We search 12 crystals that contain aluminium for an effective hole mass of 0.140 mₑ, within 0.030 mₑ, calculating one candidate after another with LDA as implemented in SIESTA. The geometries were taken from an earlier relaxation carried out with r2SCAN.

From earlier calculations, we have the following values of minimum direct gap for the candidates.

<table>
<tr><th>candidate</th><th>structure</th><th>minimum direct gap (eV)</th></tr>
<tr><td>AlGa4In3P8</td><td>Pm</td><td>0.96</td></tr>
<tr><td>AlIn5As2P4</td><td>P3m1</td><td>0.35</td></tr>
<tr><td>ScAl3B4N8</td><td>Pm</td><td>2.31</td></tr>
<tr><td>Al3Ga2As5</td><td>R3m</td><td>0.96</td></tr>
<tr><td>AlIn2BN4</td><td>Pm</td><td>1.10</td></tr>
<tr><td>ScAl3In4N8</td><td>Pm</td><td>1.19</td></tr>
<tr><td>Al4GaP4N</td><td>Imm2</td><td>0.60</td></tr>
<tr><td>Al4CdAs4Se</td><td>R3m</td><td>1.46</td></tr>
<tr><td>Al4CdAs4S</td><td>R3m</td><td>1.49</td></tr>
<tr><td>Sc2Al3BN6</td><td>Cm</td><td>2.96</td></tr>
<tr><td>Al3InP4</td><td>P-4m2</td><td>1.46</td></tr>
<tr><td>AlBN2</td><td>Pca2_1</td><td>4.47</td></tr>
</table>

Among crystals that contain aluminium, earlier results indicate that the minimum direct gap and the effective hole mass tend to rise together. This is used to guide the choice.

Starting with Al4CdAs4S, the calculation gives 0.263 mₑ.

With the result above the target, we try Al4CdAs4Se, whose minimum direct gap of 1.46 eV is smaller. Its result is 0.246 mₑ.

That is too high, so we turn to a crystal with a smaller minimum direct gap: AlIn2BN4, whose minimum direct gap is 1.10 eV. It gives 0.392 mₑ.

This moves away from the target despite the rule of thumb, a reminder that the minimum direct gap is only a rough guide. We continue with AlIn2BN4 set aside. Since the result is above the target, the next candidate should have a smaller minimum direct gap. We pick AlGa4In3P8 (0.96 eV), which gives 0.195 mₑ.

The last result is too high, which points to a crystal with a smaller minimum direct gap. For Al4GaP4N, with 0.60 eV, we get 0.423 mₑ.

The outcome for Al4GaP4N runs against the rule of thumb, so the minimum direct gap cannot be all that matters. We proceed with the remaining candidates. With the result above the target, we try AlIn5As2P4, whose minimum direct gap of 0.35 eV is smaller. Its result is 0.112 mₑ.

This crystal fits the target of 0.140 mₑ, which ends the search.